**Screening films that contain aluminium for a target ionisation energy**

We search 12 films that contain aluminium for a crystal with an ionisation energy of 5.514 eV, accepting deviations up to 0.040 eV. Each candidate is calculated separately with HSE06@PBE in GPAW 26.7.0. All calculations start from crystal structures that had been relaxed beforehand with PBEsol. For each candidate, the band gap is already known from previous calculations, as the table shows.

```
candidate            crystal structure                    film  band gap (eV)
AlBP2(11-20)                      P3m1                   7.0 Å           1.90
Al3Sb2P(100)                      Imm2                   8.4 Å           1.53
AlSb(110)                  zinc blende                   4.4 Å           1.98
AlB3N4(11-20)                     P3m1                   4.0 Å           3.01
AlGa4As4P(010)                      Cm                   7.9 Å           1.72
Al5InAs3P3(010)                     Cm                   6.0 Å           1.01
GaAlAs2(11-20)                     R3m                   4.0 Å           2.39
Al2Ga3AsP4(010)                     Cm                   7.8 Å           1.95
AlGaAg2As2I2(100)                   C2                   9.2 Å           1.17
Al2Ga4BiSbP4(11-20)                  –  8 Å, Bi at the surface           1.41
AlGa2P3(100)                      Imm2                   3.9 Å           2.79
GaAlN2(11-20)                     P3m1                   7.9 Å           3.41
```

The choice of candidate follows a trend seen in earlier results for films that contain aluminium: where the band gap is larger, the ionisation energy is mostly higher as well. The search starts with AlBP2(11-20), whose ionisation energy is calculated to be 5.652 eV. To bring the value down toward the target, a crystal with a smaller band gap is chosen next: Al3Sb2P(100), at 1.53 eV, which gives 5.499 eV. With this value inside the tolerance, the crystal sought has been found, and the search ends after two runs.